### Search over pressure for a target band gap of CdCu2SiTe4 (I-42m)

Calculations with PBEsol in GPAW are used to find the pressure at which the band gap of CdCu2SiTe4 (I-42m) comes to 0.563 eV, within 0.009 eV. The choice of setting is confined to 0, 2, 4 and 8 GPa, as runs cannot be performed anywhere else.

A first run was made at 2 GPa, giving 0.467 eV. The result is too low. Since one run does not show which way to go, a second run was made at 4 GPa, giving 0.503 eV. Drawing a straight line through the last two results gives about 7.3 GPa for the target. At 8 GPa, the nearest setting available, 0.566 eV was found. This agrees with the target of 0.563 eV within the tolerance. The search is therefore completed, after three runs.